**Crystals of space group R-3m that contain tellurium screened by lattice parameter a**

Target: a lattice parameter a of 4.0881 Å ± 0.0100 Å. Candidates: 10 crystals of space group R-3m that contain tellurium. Method: vdW-DF-C09, SIESTA, one candidate per run.

Known mean atomic mass of the candidates:

| candidate | mean atomic mass (u) |
|---|---|
| MgZnTe2 | 86 |
| Sb10Te3 | 123 |
| Ga2Te3 | 104 |
| NiSb2Te4 | 116 |
| Bi2Te3 | 160 |
| Sb2Te2Se | 116 |
| ZrTe2 | 115 |
| In2Te3 | 122 |
| Sb2Te3 | 125 |
| GeBi2Te4 | 143 |

For crystals of space group R-3m that contain tellurium, previous results show that the lattice parameter a is mostly larger where the mean atomic mass is higher. The next candidate is chosen with this in mind. First to be calculated is Sb2Te3, with 4.3316 Å. Above target. Next: Ga2Te3, lower mean atomic mass (104 u). Result: 4.1146 Å. Too high. Moving to a lower mean atomic mass, the search takes MgZnTe2, whose mean atomic mass is 86 u, and obtains 4.0908 Å. The crystal sought has thus been found, and the search is complete.